### Screening films that contain silicon for a chosen ionisation energy

The question is which of 8 films that contain silicon has an ionisation energy of 5.632 eV, within 0.100 eV. The ionisation energy is calculated for one candidate at a time with PBEsol+D3(BJ) in GPAW 26.7.0. These calculations start from structures that had already been relaxed with PBE.

For each candidate, the band gap is known from previous calculations and is shown below.

```
candidate      crystal structure                   film  band gap (eV)
SnSiO4(010)                 Cmmm                  6.5 Å           1.53
SiO2(0001)                P3_221                 11.0 Å           3.66
Si2SO3(100)                    –  8 Å, S at the surface           0.59
SiGeO4(100)                 Cmmm                  9.2 Å           2.13
SiC(10-10)                P6_3mc        5.4 Å, H-capped           3.15
MgSiO3(001)                 C2/c                  9.9 Å           2.82
SiPbC2(11-20)                R3m                  6.8 Å           0.19
SiS2(110)                  I-42d                 12.0 Å           2.43
```

In earlier results for films that contain silicon, those with a larger band gap have mostly had a higher ionisation energy as well, and this guides the choice here.

First up is SnSiO4(010), with a result of 7.571 eV. The result is too high, so a crystal whose band gap is smaller comes next. That is SiPbC2(11-20) (0.19 eV), which gives 3.906 eV. Following a linear estimate based on the last two results, a band gap near 0.82 eV should hit the target. Among the candidates left, Si2SO3(100) (0.59 eV) is nearest and gives 4.357 eV. Unfortunately this one ends without a hit. Every result so far, read together with the rule that steered the search, points to a band gap between 0.59 eV and 1.53 eV, and none of the candidates we haven't tried yet lies in that range. For the record, Si2SO3(100) came closest to 5.632 eV with 4.357 eV.